Among 9 crystals of space group Pmm2, we searched for one with a density of 13.34 g/cm³ to within 0.40 g/cm³. Each candidate was calculated in turn with PBEsol as implemented in CP2K.

The candidates and their known mean atomic mass are listed below.

| candidate | mean atomic mass (u) |
|---|---|
| Si4Ge3Sn | 56.1 |
| CoPtW2 | 155.4 |
| ZnHg2Pd | 143.2 |
| Al5InAs6 | 58.3 |
| ZrTi2Pb3O9 | 63.5 |
| MnCu2SnSe4 | 77.1 |
| IrMo3 | 120.0 |
| LiInTeO | 66.3 |
| GaInSbAs | 95.3 |

Among crystals of space group Pmm2, a higher mean atomic mass mostly goes with a higher density, according to earlier results. We use this to guide the search.

We started with Al5InAs6, which gave 3.99 g/cm³. With the result below the target, we turned to IrMo3, whose mean atomic mass of 120.0 u is higher. It yielded 13.28 g/cm³. It is therefore the crystal that was looked for. The search required two runs.